The aim is to find, among 11 crystals that contain aluminium, a crystal whose band gap is 1.67 eV, to within 0.10 eV. Candidates are calculated one after the other using r2SCAN+rVV10 in VASP. Before these calculations, all structures had been relaxed with PBEsol. Each candidate's mean atomic mass is already available, as listed here.

| candidate | structure | mean atomic mass (u) |
|---|---|---|
| YSc2Al2N5 | Immm | 30 |
| AlGaCu2S4 | I-4 | 44 |
| ScAlN2 | R-3m | 25 |
| ScAlAg2 | Heusler | 72 |
| TiCr3Al2C2 | P3m1 | 35 |
| Nb6AlSiC4 | P-6m2 | 55 |
| AlIn2P2N | P3m1 | 55 |
| ZnAl4CdO8 | F-43m | 30 |
| Ta2AlC | P6_3/mmc | 100 |
| LuAl2BiO6 | P4/mmm | 53 |
| AlIn2As3 | Imm2 | 80 |

In earlier results for crystals that contain aluminium, the ones with a higher mean atomic mass mostly had a smaller band gap. This serves as a guide for the search.

A first calculation for AlIn2As3 yields a band gap of 0.82 eV.

That is too low, so the next candidate has a lower mean atomic mass: ScAlAg2, with 72 u. It gives 0.00 eV.

With ScAlAg2, the result went the wrong way. The mean atomic mass alone does not decide the outcome, and the search carries on. Since the result is below the target, a crystal with a lower mean atomic mass comes next. AlGaCu2S4, at 44 u, gives 1.61 eV.

That is close enough to 1.67 eV, which makes this the crystal the search was after.